Using HSE06 in VASP, we calculate the band gap of 12 crystals of space group R3c one at a time until one reaches 5.7 eV, within 0.2 eV. Before these calculations, the structures were relaxed with PBEsol, which is not the method used for the values themselves. The mean atomic mass is already known for every candidate and is listed below:

| candidate | mean atomic mass (u) |
|---|---|
| ScBiO3 | 60.39 |
| TiZnO3 | 32.25 |
| ScCrO3 | 28.99 |
| SiPbS3 | 66.29 |
| NaTaSe3 | 88.17 |
| GaInO3 | 46.51 |
| AlGaO3 | 28.94 |
| HfZnO3 | 58.37 |
| NaTaS3 | 60.02 |
| ScGaO3 | 32.54 |
| NaTaO3 | 50.39 |
| ScAlO3 | 23.99 |

Since earlier results for crystals of space group R3c show that a higher mean atomic mass mostly comes with a smaller band gap, we choose the next candidate with this in mind.

For the first candidate, ScBiO3, the calculation gives 4.2 eV. The value is too low. A lower mean atomic mass should help, so we take GaInO3, whose mean atomic mass is 46.51 u, and obtain 3.4 eV. Contrary to the rule of thumb, GaInO3 takes us further from the target. The mean atomic mass evidently does not decide everything, and we go on from here. Since the result is below the target, we turn to a crystal with a lower mean atomic mass, namely ScAlO3 (23.99 u). It gives 6.7 eV. Taking the last two results as points on a straight line places the target at a mean atomic mass near 30.81 u. With 32.25 u, TiZnO3 is the nearest remaining candidate. It gives 4.5 eV. On a straight line through the last two points, the target corresponds to a mean atomic mass of about 27.74 u. We therefore take AlGaO3, whose mean atomic mass of 28.94 u is the closest left, and obtain 5.8 eV. This crystal satisfies the target of 5.7 eV, which ends the search.